We calculate the electron affinity of 11 films with (010) faces with HSE06 in VASP 6.6.1, one candidate at a time, until one comes within 0.100 eV of 3.659 eV. We started from structures that had been relaxed with PBEsol. Here is the band gap for each candidate, as found in earlier calculations.

| candidate | crystal structure | film | band gap (eV) |
|---|---|---|---|
| Sr2Ca2H7Br(010) | – | 14 Å, Br at the surface | 4.2 |
| Al2GaSb3(010) | Imm2 | 19.6 Å | 1.2 |
| AlGa2Sb2As(010) | Imm2 | 4.2 Å | 1.8 |
| SiGe3F(010) | – | 13 Å, H-capped, F at the surface | 0.9 |
| Li2AgCl3(010) | Immm | 10.5 Å | 4.6 |
| Al4SbAs2P(010) | Cm | 4.1 Å | 2.5 |
| ZnCdSe2(010) | Cm | 6.2 Å | 2.9 |
| SiGeSn(010) | Cm | 8.3 Å, H-capped | 1.9 |
| Ru2Te3S(010) | – | 13 Å, S at the surface | 0.7 |
| CdAs(010) | Pbca | 7.8 Å | 1.3 |
| Al2O3(010) | Pbcn | 9.6 Å | 4.2 |

For films with (010) faces, earlier calculations suggest that as band gap rises, electron affinity tends to fall. The choice of the next candidate follows this trend.

First up is Al4SbAs2P(010). The calculation gives an electron affinity of 3.510 eV. Since we fell short, the next choice is SiGeSn(010), with a smaller band gap of 1.9 eV. Its result is 3.108 eV. The rule of thumb did not hold for SiGeSn(010), whose result moved away from the target. So band gap alone does not decide it. We need to go up, so we try Al2GaSb3(010), whose band gap of 1.2 eV is smaller. The calculation gives 3.885 eV. From the last two results, a linear estimate gives a band gap of about 1.4 eV. CdAs(010), at 1.3 eV, is the closest remaining candidate, and the calculation gives 3.622 eV. The result lies within the tolerance, which makes this crystal the answer.